**Tuning the mean nearest-neighbour distance of Al7Sb3As4 (R3m) by biaxial strain in the (0001) plane**

Goal: find the biaxial strain in the (0001) plane that brings the mean nearest-neighbour distance of Al7Sb3As4 (R3m) to 2.5386 Å within 0.0005 Å, using PBE calculations in Quantum ESPRESSO. The settings open to me are -0.5, 0, +0.5 and +1 %. Nothing in between can be run.

Starting point: -0.5 %, with a result of 2.5316 Å. It is known that stretching a crystal usually moves its atoms apart. The value I have is too low, so I stepped to +0.5 % on the appropriate side and obtained 2.5387 Å. The run at +0.5 % gives 2.5387 Å and meets the target. In total I needed two runs.